I looked for a crystal with a band gap of 1.60 eV, within 0.09 eV, among 11 crystals that contain germanium, working through them one at a time with PBE+D3(BJ) in GPAW. For each candidate, the mean nearest-neighbour distance is known from earlier calculations. Here they are:

| candidate | mean nearest-neighbour distance (Å) |
|---|---|
| Ge2SeS3 (Cm) | 2.27 |
| GeSeS (P2/m) | 2.47 |
| GeSnAs2 (R3m) | 2.60 |
| GePb6C5 (P31m) | 2.33 |
| SiGe2P3 (Cm) | 2.32 |
| MoGeN2F4 (Amm2) | 1.77 |
| ZrGePb2O6 (Pmm2) | 2.01 |
| GaGeSnSb3Te8 (Pm) | 2.92 |
| Ni2Pt3Si3Ge2 (Cmmm) | 2.42 |
| GeS2 (I-42d) | 2.24 |
| GeS2 (Ibam) | 2.25 |

The choice was guided by earlier results for crystals that contain germanium, where those with a larger mean nearest-neighbour distance mostly have a smaller band gap.

My first choice was GeS2 (I-42d), and its band gap turned out to be 2.23 eV. This was too high, which called for a larger mean nearest-neighbour distance. I chose Ni2Pt3Si3Ge2 at 2.42 Å, and the result was 0.00 eV. A linear estimate from the last two results gives a mean nearest-neighbour distance of roughly 2.29 Å, so I took Ge2SeS3, the nearest of those left at 2.27 Å, and got 1.32 eV. The last two results, joined by a straight line, point to a mean nearest-neighbour distance of about 2.24 Å. Among the remaining crystals GeS2 (Ibam) is closest, with 2.25 Å, and it gave 1.63 eV. This is therefore the crystal the search was meant to find, reached after four runs.